We seek the biaxial strain in the (0001) plane that brings the density of Sc2Ge2Te5 (P-3m1) to 5.62 g/cm³, within 0.01 g/cm³, using rVV10 calculations in Quantum ESPRESSO. Only the settings -3, -2, -1 and 0 % are available for calculation.

The first run is at 0 % and gives 5.41 g/cm³.

The value so far is too low. Since stretching a crystal usually lowers its density, the next setting is −1 %, on the side this indicates. It gives 5.48 g/cm³.

Estimate (straight line, last two runs): −3.0 %. Available setting closest to it: −3 %, with 5.63 g/cm³.

The result lies within the tolerance around the target 5.62 g/cm³. The search stops after three runs.